This section searches 16 crystals of three elements for one whose minimum direct gap equals 2.92 eV, allowing a deviation of 0.10 eV. Each candidate is calculated separately in Quantum ESPRESSO 7.5 with AM05. The crystal structures used in these calculations had previously been relaxed with PBEsol. The mean atomic mass of each candidate is already known and is listed in the following table.

| candidate | structure | mean atomic mass (u) |
|---|---|---|
| AgBiO2 | C2/m | 87.2 |
| CdZnS2 | P3m1 | 60.5 |
| Zn2CdS3 | I-4m2 | 56.6 |
| BeCd3O4 | I-42m | 51.3 |
| In4AsP3 | Cm | 78.4 |
| ScInO3 | R3c | 41.6 |
| Ga5As2P3 | R3m | 59.1 |
| Cd4HgTe5 | R3m | 128.8 |
| AlGa5P6 | Cm | 46.8 |
| Mg3ZnO4 | R-3m | 25.3 |
| HfPbO3 | Pnma | 86.7 |
| Si3GeO8 | C2 | 23.7 |
| Al2GaN3 | Immm | 27.6 |
| MgPbO2 | P4/nmm | 65.9 |
| PbClF | P4/nmm | 87.2 |
| Ti2GeO6 | C2 | 29.4 |

For crystals of three elements, previous results suggest that the mean atomic mass and the minimum direct gap tend to move in opposite directions: those with a higher mean atomic mass mostly have a smaller minimum direct gap. This serves as a guide in the present search. Starting with HfPbO3, the calculated minimum direct gap is 2.64 eV. Since the result falls short of the target, the next candidate is chosen with a lower mean atomic mass. This is In4AsP3, with a mean atomic mass of 78.4 u, and its calculation yields 0.31 eV. The value obtained for In4AsP3 moved in the wrong direction, indicating that the mean atomic mass is not all that governs the result. To raise the result, a candidate with a lower mean atomic mass is selected, namely Si3GeO8 (23.7 u). It yields 4.84 eV. Drawing a straight line through the two most recent results, the target corresponds to a mean atomic mass of roughly 46.9 u. Among the candidates left, AlGa5P6, with 46.8 u, lies closest, and its calculation gives 1.40 eV. Linear estimation from the two latest results indicates a mean atomic mass of about 36.6 u. Of those remaining, ScInO3 (41.6 u) is the nearest, and it gives 2.85 eV. This crystal is therefore the one that was sought, and the search ends after five runs.